## The band gap of crystals that contain gallium: looking for a match

We search 11 crystals that contain gallium for a band gap of 0.847 eV, allowing 0.060 eV either way. One candidate at a time, the band gap is calculated with r2SCAN in VASP 6.6.1. Here are the values of mean nearest-neighbour distance for the candidates, known from earlier calculations.

| candidate | mean nearest-neighbour distance (Å) |
|---|---|
| Ga2Te2Se (Cc) | 2.48 |
| AlGa2Sb3 (C2/m) | 2.85 |
| AlGaIn2S6 (P-6m2) | 2.44 |
| Ti2GaSi (P6_3/mmc) | 2.54 |
| Ga3Ni5 (Cmmm) | 2.44 |
| GaCuSn2O6 (R3) | 2.01 |
| GaPbBO4 (Pnma) | 1.67 |
| GaB2As2P (P3m1) | 2.08 |
| Ga2In2Sb3As (Pmm2) | 2.66 |
| Ga2SbAs (Pmn2_1) | 2.50 |
| Y2Sc2GaN5 (R3m) | 2.28 |

We can use what earlier results tell us about crystals that contain gallium. In these, the ones with a larger mean nearest-neighbour distance mostly have a smaller band gap, and this steers the search. Starting with Ga2SbAs, we find a band gap of 0.317 eV. Too low. The next candidate should have a smaller mean nearest-neighbour distance, so we pick Y2Sc2GaN5, with 2.28 Å, and get 0.797 eV. This is the crystal that meets the target, found after two runs.